Candidates are calculated one after another until one has an elastic constant C11 of 236 GPa, within 8 GPa. The pool holds 13 crystals of space group P-43m. The method is PET-OMat-S in UPET.

Earlier calculations provide the mean nearest-neighbour distance for all candidates. The table gives them.

```
candidate,mean nearest-neighbour distance (Å)
Na3CaYS4,2.71
Zn3Cu3P4,2.38
Mg3Ag2S4,2.54
Si3Sn5,2.68
Mg3Cu3P4,2.42
Ca4GeBr4,2.95
Hg4TeSe3,2.75
Rb4MoS4,2.79
W3SiC4,1.94
SiSn3C4,2.03
Si7Ge,2.38
Na3CaYSe4,2.83
Na3CaYTe4,3.03
```

The choice of candidate follows a rule for crystals of space group P-43m. In earlier results, a larger mean nearest-neighbour distance mostly came with a lower elastic constant C11.

The calculation for Si7Ge comes first. Its elastic constant C11 is 143 GPa. The result falls short. Next comes SiSn3C4, with a smaller mean nearest-neighbour distance of 2.03 Å. The calculation gives 236 GPa. This crystal is the one that was looked for.